## Adjusting the share of Nb replaced by Zn to set the lattice parameter a of NbN (WC type)

We sought the share of Nb replaced by Zn at which the lattice parameter a of NbN (WC type) reaches 2.9463 Å, within 0.0008 Å, using PET-MAD-S 1.6 calculations in UPET. Runs can be carried out only at 0, 5.56, 12.5 and 25 %, with no intermediate settings.

The search starts at 5.56 % with a result of 2.9562 Å.

As the value exceeds the target and one run alone gives no indication of direction, we tried 12.5 % next and obtained 2.9559 Å.

Moving in the same direction to 25 %, since the last step had not gone far enough, we find 2.9460 Å.

With this result inside the tolerance, the search stops, having taken three runs in total.